The aim is to find the biaxial strain in the (100) plane at which SrCaRu2O6 (I-42m) has a volume per atom of 12.46 Å³, within 0.02 Å³. The volume per atom is calculated with MACE-MPA-0 in MACE 0.3.16. For this search, runs are limited to -1.5, 0, +1.5 and +3 %.

Starting point: 0 %, with a result of 12.19 Å³.

So far the result is too low. It is known that stretching a crystal usually gives it more volume. The next setting is therefore +3 %, and it yields 12.46 Å³.

This is within the tolerance of the target, and the search stops after two runs.